Films that contain cadmium: selection of a crystal with a given ionisation energy

The aim is to identify which of 12 films that contain cadmium has an ionisation energy of 4.727 eV, within 0.060 eV. The ionisation energy is calculated for one candidate at a time with r2SCAN in the unnamed plane-wave code. Prior to these calculations, the structures had been relaxed using PBE. For each candidate, the band gap has been obtained in earlier calculations. These values are listed here.

```
candidate,crystal structure,film,band gap (eV)
Ca2Zn3CdSb4(10-11),–,"14 Å, Cd at the surface",0.674
Zn4CdO5(10-10),–,"14 Å, Cd at the surface",0.792
MgZn3CdHgO6(10-10),–,"10 Å, Hg at the surface",1.583
ZrCdSeC(11-20),P3m1,8.0 Å,1.092
Cd4SeS3(11-20),P3m1,10.6 Å,1.958
CdHgTeSe(11-20),P3m1,6.8 Å,1.662
Cd6TeSe2S3(10-10),P31m,6.5 Å,2.165
CdS(10-10),wurtzite,14.5 Å,1.743
CdHgS2(11-20),P3m1,6.3 Å,1.949
ZnCd4Te5(100),Imm2,9.2 Å,1.855
ZnCdTeSe(11-20),R3m,19.7 Å,1.454
ZnCdSe2(11-20),R3m,12.6 Å,1.755
```

In earlier results for films that contain cadmium, the band gap and the ionisation energy mostly rise together: a larger band gap goes with a higher ionisation energy. This trend is used in selecting the next candidate. CdHgTeSe(11-20) was calculated first and yielded 5.671 eV. To bring the value down, the search moved to a smaller band gap: ZrCdSeC(11-20), with 1.092 eV, gave 4.697 eV. With this result inside the tolerance, the search among the crystals was concluded after two runs.